### Screening crystals of four elements for a given elastic constant C11

Search over 12 crystals of four elements for an elastic constant C11 of 316.7 GPa, within 9.0 GPa. Method: LDA. Program: CP2K. One candidate per run. Volume per atom for each candidate, from earlier calculations:

\begin{tabular}{lrr}
\hline
candidate & structure & volume per atom (Å³) \\
\hline
AlIn3Sb3P & R3m & 29.89 \\
ScGaIn2O6 & R3 & 11.45 \\
Cs2CdS2O6 & R-3m & 16.70 \\
GaIn2As2P & I-4m2 & 24.87 \\
Zn5TeSe2S2 & I-4m2 & 21.54 \\
Al2InAsP2 & I-4m2 & 22.30 \\
In4TeSeS2 & P3m1 & 28.06 \\
GeSb2Te2Se2 & R-3m & 26.09 \\
Ca6SnBiN2 & Fm-3m & 22.12 \\
AlGaAg2Se4 & I-4 & 23.63 \\
La2SnPbO6 & R-3 & 15.27 \\
Al4TeSeS2 & P3m1 & 23.76 \\
\hline
\end{tabular}

For crystals of four elements, earlier results indicate that the elastic constant C11 is mostly lower where the volume per atom is larger. The search uses this to decide which candidate to try.

Starting with Cs2CdS2O6 gives an elastic constant C11 of 113.4 GPa.

Too low. Next is a crystal with a smaller volume per atom, ScGaIn2O6 at 11.45 Å³. Result: 327.1 GPa.

This is too high. The next candidate is La2SnPbO6, whose volume per atom is larger, at 15.27 Å³. It gives 217.3 GPa.

The search ended without a match after three runs. The results so far and the search rule place the wanted volume per atom between 11.45 Å³ and 15.27 Å³. None of the untried candidates falls in that range. The closest result was that of ScGaIn2O6, with 327.1 GPa.